For La2Sb (I4/mmm), the biaxial strain in the (001) plane required to bring the mean nearest-neighbour distance to 3.3376 Å, within 0.0007 Å, was established by a series of r2SCAN calculations with VASP. Runs can be performed only at the settings 0, +1.2, +2.4 and +3.6 %, and no intermediate values are accessible.

A first run at +3.6 % gave 3.3403 Å.

The value obtained so far was too high. Since stretching a crystal usually moves its atoms apart, the search moved to +2.4 %, which gave 3.3376 Å.

The deviation from the target of 3.3376 Å is smaller than the tolerance, and the search was stopped at this point.